## The biaxial strain in the (11-20) plane needed for a given mean nearest-neighbour distance of BaSr2Ti3O9 (P-3m1)

For BaSr2Ti3O9 (P-3m1), the task is to find the biaxial strain in the (11-20) plane at which the mean nearest-neighbour distance comes to 2.1447 Å, give or take 0.0010 Å. The runs were done with rigid-ion Morse in LAMMPS 22 Jul 2025. Keep in mind that we can only run the calculations at -1, 0, +1 and +2 %, so the answer has to be one of those settings.

Starting at 0 %, the value is 2.1335 Å.

The current result is too low, and stretching a crystal usually moves its atoms apart. Putting those two together, the next setting to try was +2 %. It gave 2.1446 Å.

Since this is within the tolerance, the search is finished, with two runs in total.